# The biaxial strain in the (0001) plane that gives In2Fe3 (R-3m) a chosen density

At which biaxial strain in the (0001) plane does the density of In2Fe3 (R-3m) reach 8.52 g/cm³? A deviation of 0.01 g/cm³ is allowed. The runs use PBEsol in VASP 6.6.1. The settings at which a calculation may be performed are restricted to -0.5, 0, +0.5 and +1 %.

Start at 0 %. The result is 8.65 g/cm³.

So far the result was too high. It is known that stretching a crystal usually lowers its density. That pointed to +0.5 % as the next setting. The run gave 8.59 g/cm³.

A straight line through the last two runs reaches the target at about +1.08 %. The nearest available setting is +1 %. It gives 8.52 g/cm³.

This is within the tolerance. The search ends here.